### Which of the crystals of four elements has the wanted band gap

Target: a band gap of 0.73 eV, within 0.10 eV. The candidates are 14 crystals of four elements. We run vdW-DF2 calculations in SIESTA 5.4.2, one crystal after another. The geometries come from an earlier relaxation with PBE. Known values of mean atomic mass for the candidates:

| candidate | structure | mean atomic mass (u) |
|---|---|---|
| Sr2LaTaAs4 | C2/m | 99.35 |
| ZnIn4CdO8 | F-43m | 54.65 |
| InNiAuSn | P3m1 | 122.30 |
| AlGaIn2P4 | R3m | 56.28 |
| Be3CdHgSe5 | Imm2 | 73.49 |
| YInB2N4 | Cm | 35.17 |
| AlIn5As4P2 | Pm | 80.23 |
| Sc2Al3BN6 | P3m1 | 22.14 |
| Sc4ZnCdO8 | F-43m | 34.69 |
| Mn2Ni6Pd3Pt | Pmm2 | 81.36 |
| MgZnAl4O8 | F-43m | 23.26 |
| Al3CoPtRh | P4mm | 72.98 |
| RbTiSeO | Pmm2 | 57.08 |
| ScGaIn2O6 | R3 | 44.03 |

We pick candidates using earlier results for crystals of four elements. In that group, a higher mean atomic mass mostly means a smaller band gap.

1. First up is Sc2Al3BN6, with a band gap of 2.52 eV.
2. The result is above the target. The next candidate should have a higher mean atomic mass. We take RbTiSeO, whose mean atomic mass is 57.08 u, and get 0.00 eV.
3. From a linear estimate, the target sits at a mean atomic mass of about 46.96 u. ScGaIn2O6 (44.03 u) is the closest candidate left. We get 2.26 eV.
4. A straight line through the last two results puts the target at a mean atomic mass of about 52.86 u. Of the remaining candidates, ZnIn4CdO8 comes nearest (54.65 u). It gives 0.98 eV.
5. Drawing a straight line through the last two results gives a mean atomic mass of about 56.72 u. We pick AlGaIn2P4, whose mean atomic mass of 56.28 u is closest. It gives 0.79 eV.

The result is close enough to the target. So this crystal is the one we wanted.